Candidates are drawn from 10 crystals that contain aluminium, and for each in turn the maximum zone-centre phonon frequency without LO shift is calculated with r2SCAN in VASP. The aim is a value of 619 cm⁻¹, within 10 cm⁻¹.

Values of the volume per atom from earlier calculations are given for each candidate in the table below.

```
candidate  structure  volume per atom (Å³)
YAlIn2N4        Cmmm                 12.03
VAl             Cmmm                 14.03
Sc2AlN3         Immm                 10.48
AlIn3N4         Cmmm                 11.63
Al5As3P2         R3m                 21.88
AlFe3          Fm-3m                 12.08
BaAlSn         P-6m2                 32.51
AlCdSbSe         R3m                 29.05
TaAl            Cmmm                 16.55
NbAl            Cmmm                 16.82
```

Earlier results for crystals that contain aluminium show that those with a larger volume per atom mostly have a lower maximum zone-centre phonon frequency without LO shift. This guides the choice of candidate. The first calculation, for AlFe3, yields 355 cm⁻¹. The result falls short of the target. The next candidate is therefore Sc2AlN3, whose volume per atom is smaller at 10.48 Å³, and it yields 639 cm⁻¹. The straight line through the two most recent results meets the target at a volume per atom of about 10.59 Å³. Nearest of the rest is AlIn3N4, at 11.63 Å³, with a result of 631 cm⁻¹. The result exceeds the target. The next candidate is therefore YAlIn2N4, whose volume per atom is larger at 12.03 Å³, and it yields 618 cm⁻¹. The result falls within the tolerance of the target, so this is the crystal being sought.